At which pressure does the change in volume per atom of BiSb3Te3Se3 (R3m) reach -8.63 %, within 0.40 %? Calculations with LDA in CP2K answer the question. Calculations are available only at 1.5, 3, 4.5 and 6 GPa.

The search begins at 6 GPa, which gives -9.31 %. At the first setting, which lies at the edge of the range, the value was too low. The search continues on the only side left, with 3 GPa, and the result is -5.45 %. The target lies between the results at 3 GPa and 6 GPa, so the next run is at 4.5 GPa, between the two. It gives -7.51 %. The settings 4.5 GPa and 6 GPa are neighbours, and the target of -8.63 % lies between their results, yet neither result falls within the tolerance. The closer of the two is 6 GPa, with -9.31 %. A straight line between the two results would reach the target at about 5.4 GPa.